A series of PBEsol calculations with VASP 6.6.1 was used to identify the thickness of a film with (11-20) faces at which the minimum direct gap of MgHgTeSe (R3m) comes to 0.97 eV, within 0.04 eV. Calculations are available only at the following settings: 4.4, 6.7, 8.9 and 11.1 Å.

The search started at 6.7 Å with a result of 1.38 eV.

As the result lies above the target and a single run does not indicate which way to proceed, we tried 8.9 Å, which gives 1.27 eV.

The value approached the target but did not reach it. A run further along, at 11.1 Å, gives 1.00 eV.

The tolerance is thus satisfied, and the search terminates after three runs.